We seek, among 15 crystals of space group P2/m, a crystal with a Young's modulus of 270.97 GPa. A deviation of 10.00 GPa is accepted. Each candidate is calculated separately with PET-OMAD-S, using UPET 0.3.1.

Earlier calculations give the volume per atom for every candidate. The following table lists them.

| candidate | volume per atom (Å³) |
|---|---|
| Li2ScTaSe4 | 18.657 |
| TiMo2N3 | 9.693 |
| Li2ScTaS4 | 16.283 |
| Li2YSbTe4 | 27.454 |
| HfTi7N8 | 9.559 |
| Li2ScTaTe4 | 23.148 |
| Si5Sn | 22.009 |
| Zn3Ga3Pt4 | 15.991 |
| Ag3PdSn4 | 21.722 |
| TaNbSb4 | 22.166 |
| BaNaSi4 | 23.300 |
| Ag3RhSn4 | 21.398 |
| HfW3O8 | 11.391 |
| Hf5Nb3N8 | 11.088 |
| Ti3Ta2NbC6 | 10.437 |

Earlier results suggest a rule that holds for crystals of space group P2/m. Where the volume per atom is larger, the Young's modulus is mostly lower. We follow this rule in choosing candidates. First, Si5Sn is calculated. Its Young's modulus is 104.71 GPa. This is too low. The next candidate should have a smaller volume per atom. We take Zn3Ga3Pt4, with a volume per atom of 15.991 Å³. It gives 116.54 GPa. The value is too low. A smaller volume per atom is called for, so HfTi7N8 comes next (9.559 Å³). The result is 398.59 GPa. A straight line through the last two results puts the target at a volume per atom of about 12.469 Å³. Of the remaining candidates, HfW3O8 comes nearest, at 11.391 Å³. It gives 269.20 GPa. With this result the target is met. The search ends here.